### Screening crystals that contain gold by maximum zone-centre phonon frequency without LO shift

This report follows a search among 9 crystals that contain gold. The target is a maximum zone-centre phonon frequency without LO shift of 172.5 cm⁻¹ within 4.0 cm⁻¹, and we calculate each candidate with PET-OMat-S in UPET 0.3.1.

The table shows the mean nearest-neighbour distance of every candidate, taken from earlier calculations.

```
candidate,structure,mean nearest-neighbour distance (Å)
InAuPd2,P4/mmm,2.86
ZnAu2SiSe4,I-4,2.43
NiAgAu4Sn6,P3m1,2.77
LaCoAuGe2,I-4m2,2.69
KSrAl2Au2,Cm,2.81
InAuSn2,Heusler,3.19
InAu2Pd,Pmmm,2.92
CuAuPd2Sn2,P-3m1,2.75
CoAuSn2,P3m1,2.62
```

Earlier results for crystals that contain gold show that those with a larger mean nearest-neighbour distance mostly have a lower maximum zone-centre phonon frequency without LO shift, and this guides the choice. We start with KSrAl2Au2, which gives 252.7 cm⁻¹. To bring the value down, we take InAuSn2, a crystal with a larger mean nearest-neighbour distance of 3.19 Å. The result is 90.6 cm⁻¹. The linear estimate through the last two points is a mean nearest-neighbour distance of 3.00 Å. The nearest candidate still open is InAu2Pd, with 2.92 Å. The result is 147.1 cm⁻¹. To bring the value up, we take InAuPd2, a crystal with a smaller mean nearest-neighbour distance of 2.86 Å. The result is 170.2 cm⁻¹. This crystal meets the criterion, and the search closes.